Finding the thickness of a film with (11-20) faces that gives Zn4TeSe2S (P3m1) the wanted ionisation energy

The task is to find out at which thickness of a film with (11-20) faces the ionisation energy of Zn4TeSe2S (P3m1) equals 5.99 eV, within 0.03 eV, using calculations with PBEsol in GPAW 26.7.0. Before these calculations, the crystal structures had been relaxed with a different method, PBE. Only the settings 4.1, 6.1, 8.2 and 10.2 Å can be used for the runs, so we have to pick from this list.

Our first run is at 8.2 Å. It gives 5.63 eV.

We are below the target, and one run is not enough to know the direction. So the next run is at 4.1 Å, and it gives 5.97 eV.

So the answer is 4.1 Å, where the value is 5.97 eV. That took two runs in all.